## Determination of the biaxial strain in the (001) plane that gives Cu3AsSe4 (I-42m) a specified mean nearest-neighbour distance

The task is to determine the biaxial strain in the (001) plane at which the mean nearest-neighbour distance of Cu3AsSe4 (I-42m) reaches 2.3925 Å, within 0.0008 Å. This is addressed by calculations with r2SCAN in VASP 6.6.1. Only the following settings can be evaluated: -1, 0, +1 and +2 %.

The starting point is −1 %. The result there is 2.3878 Å. At this stage the result is too low. It is known that stretching a crystal usually moves its atoms apart. The search therefore moves to +1 %, where the value is 2.3984 Å.

Using a linear estimate from the last two runs, the target lies at about −0.1 %. The nearest available setting, 0 %, gives 2.3930 Å. The result agrees with the target of 2.3925 Å within the tolerance, so no further runs are needed.